### Picking one of the crystals of space group P-43m by its density

Which of these 11 crystals of space group P-43m has a density of 3.476 g/cm³, within 0.200 g/cm³? To find out, I calculate the density for one candidate at a time with PET-OMAD-S in UPET 0.3.1.

For every candidate the mean atomic mass is already available, as shown in the following table.

```
candidate    mean atomic mass (u)
Sr4Cl7F                     51.47
NbAu3Se4                   124.96
Hf3TiNi4Sn4                107.75
Y3ZnTlP4                    73.37
Mg3Cu3As4                   56.32
Ga4C                        58.18
ZnCd3Se4                    89.81
MgZn3S4                     43.59
Zr3SnC4                     55.05
Mg3Cu3Sb4                   75.06
Mg3Cu3P4                    38.74
```

Among crystals of space group P-43m, a higher mean atomic mass has mostly gone with a higher density in earlier results. That helped decide which candidate to try.

1. I started with Y3ZnTlP4, which gave 4.203 g/cm³.
2. The value is too high, so the next choice was Ga4C, whose mean atomic mass is lower at 58.18 u. It came out at 6.249 g/cm³.
3. The result for Ga4C did not follow the rule of thumb and moved away from the target. The mean atomic mass is clearly not the only thing that matters, so I kept going. Since the result is above the target, I moved to a lower mean atomic mass and took MgZn3S4 (43.59 u), which gave 3.615 g/cm³.

That matches the target of 3.476 g/cm³ within the tolerance, so this is the crystal I was looking for. It took three runs to find it.